For 11 crystals that contain tantalum I look for a formation energy of -0.306 eV/atom, allowing 0.040 eV/atom. The formation energy is calculated in VASP 6.6.1 with optB86b-vdW, one candidate after another. For each candidate, the table gives its mean nearest-neighbour distance from earlier calculations.

| candidate | mean nearest-neighbour distance (Å) |
|---|---|
| ZrTaC2 (P4/mmm) | 2.2772 |
| HfTi2TaN4 (Pmm2) | 2.1613 |
| TaGe (rock salt) | 2.6239 |
| TaWMoAs3 (P3m1) | 2.5691 |
| TiTaNb2N4 (P4/mmm) | 2.1579 |
| TiTaSi4 (F222) | 2.5456 |
| Ta2S5 (Cmmm) | 2.3842 |
| TaNbTe8 (P422) | 2.8927 |
| TaAl3 (I4/mmm) | 2.7474 |
| Ta2Se5 (Cmmm) | 2.5070 |
| TaVS5 (P2_1/m) | 2.1932 |

The choice is guided by a trend seen earlier for crystals that contain tantalum. Where the mean nearest-neighbour distance is larger, the formation energy is mostly higher as well.

The first candidate is TaWMoAs3, and its formation energy comes out as -0.189 eV/atom. To bring the value down I take Ta2Se5, whose mean nearest-neighbour distance of 2.5070 Å is smaller. It yields -0.328 eV/atom. This crystal meets the target of -0.306 eV/atom, so the search ends here.